Of 12 crystals of space group R-3m, which reaches a transverse speed of sound of 3.37 km/s (tolerance 0.07 km/s)? Each candidate is calculated in turn with PET-OMat-S in UPET 0.3.1. Volume per atom of each candidate, from earlier calculations:

| candidate | volume per atom (Å³) |
|---|---|
| ZrNb6N7 | 11.2 |
| Al2AsP | 17.5 |
| V3Mo2N5 | 9.3 |
| CoNi2Ru | 11.8 |
| La2Al3Fe | 21.2 |
| CoNi2Cu2 | 11.2 |
| V7Fe6 | 12.2 |
| Li3PdRu3O8 | 10.4 |
| AlNi2Cu2 | 11.9 |
| La2Ag17 | 20.4 |
| HfTi2V2N5 | 9.8 |
| Al8Si5B | 20.0 |

Guide for the search: in crystals of space group R-3m, earlier results pair a larger volume per atom mostly with a lower transverse speed of sound.

Starting with V3Mo2N5, the transverse speed of sound comes out as 3.64 km/s. A larger volume per atom should lower the result. Candidate ZrNb6N7 (11.2 Å³) gives 3.38 km/s. This crystal is the one sought. Search complete.